We want to find the biaxial strain in the (001) plane at which the mean nearest-neighbour distance of ZrTiCrN3 (Imm2) comes to 2.073 Å, to within 0.002 Å, using SevenNet-0 calculations in SevenNet 0.13.0. We can run the calculation at -2, -1, 0, +1 and +2 %, but not at settings between these values.

Our first calculation was done at +2 %. It gives 2.103 Å. Our current value was too high. Physics helps here: stretching a crystal usually moves its atoms apart. That fixes the side of the next setting, +1 %, and the run there gave 2.096 Å.

From a linear estimate through the last two points, the target lies near −2.3 %. We ran the closest available setting, −2 %, and obtained 2.072 Å. That result falls inside the tolerance, and the search ends after three runs.